The question for CoGe2 (rutile) is at which biaxial strain in the (001) plane its density of states near the Fermi level reaches 0.49 states/eV per atom, within 0.01 states/eV per atom. I am answering it with LDA calculations in CP2K 2026.2. The starting point was a set of structures relaxed earlier with r2SCAN. I have set up calculations at 0, +1, +2 and +3 % only. Settings between these values are not possible.

At +1 % I get 0.52 states/eV per atom. The result lies above the target. To find out which way to go, I added a run at +2 %, with a result of 0.56 states/eV per atom. From a straight line through the two most recent points, the target should be near +0.2 %. Running at 0 %, the closest available setting, gives 0.49 states/eV per atom. Since this is within the tolerance, no further runs were needed.